We require a crystal, from 10 films with (110) faces, whose ionisation energy is 5.16 eV (tolerance 0.10 eV). Each candidate is calculated in turn with GPAW at the LDA level. All structures were first relaxed at the PBE level.

Previous calculations provide the band gap for each candidate, as follows.

| candidate | crystal structure | film | band gap (eV) |
|---|---|---|---|
| GaCuS2(110) | I-42d | 7.6 Å | 1.176 |
| SiO2(110) | rutile | 9.0 Å | 3.464 |
| ZnSe(110) | zinc blende | 10.1 Å | 1.541 |
| Na2Te(110) | antifluorite | 10.4 Å | 1.950 |
| Si2Sn(110) | Imma | 9.7 Å, H-capped | 1.091 |
| SnC(110) | zinc blende | 9.0 Å, H-capped | 1.706 |
| YScInN3(110) | – | 10 Å, Y at the surface | 0.691 |
| SiSe2(110) | I-42d | 6.3 Å | 1.773 |
| HfSiO4(110) | I4_1/amd | 4.7 Å | 3.715 |
| In5Sb2As3(110) | – | 11 Å, Sb at the surface | 0.286 |

Past results for films with (110) faces suggest that a larger band gap mostly means a higher ionisation energy, and this is used to guide the search.

SnC(110) was calculated first and gives 4.69 eV. Next comes Na2Te(110), chosen for its larger band gap of 1.950 eV because the last result was too low, and it yields 4.87 eV. The value falls short of the target. We therefore moved to SiO2(110), whose band gap is larger at 3.464 eV, and obtained 8.06 eV. Outcome: no match found. The guiding rule, taken together with the results so far, places the band gap of the required crystal between 1.950 eV and 3.464 eV. No untried candidate lies in that interval. Closest result recorded: Na2Te(110), with 4.87 eV.